Which of 12 crystals that contain copper has a minimum direct gap of 0.9 eV, within 0.1 eV? To find out, the minimum direct gap is calculated with HSE03 in VASP for one candidate at a time. The crystal structures used here had been relaxed beforehand with PBEsol.

The known values of the mean atomic mass for all candidates are collected in the table below.

| candidate | structure | mean atomic mass (u) |
|---|---|---|
| NaCu3S2 | C2/m | 46.29 |
| Cu2ZnSnSe4 | I-42m | 78.38 |
| AlGaCu2O4 | P2/m | 35.97 |
| CsCu2I3 | Cmcm | 106.78 |
| GaInCu2Se4 | I-4 | 78.44 |
| K2CuAsCl6 | Fm-3m | 42.94 |
| CsCuSe2 | Cmcm | 88.60 |
| Cu2AuCl3 | P3m1 | 71.74 |
| CuBr | rock salt | 71.72 |
| GaCuO2 | P6_3/mmc | 41.32 |
| CuScO2 | P6_3/mmc | 35.12 |
| InCuO2 | R-3m | 52.59 |

Earlier results for crystals that contain copper show that those with a higher mean atomic mass mostly have a smaller minimum direct gap. We use this to guide the choice among the candidates.

Our first calculation is for InCuO2, and the result is 2.4 eV.

This is too high, so the next candidate should have a higher mean atomic mass. We take GaInCu2Se4, with a mean atomic mass of 78.44 u, and obtain 0.9 eV.

Since the result falls within the tolerance, the search ends with this crystal.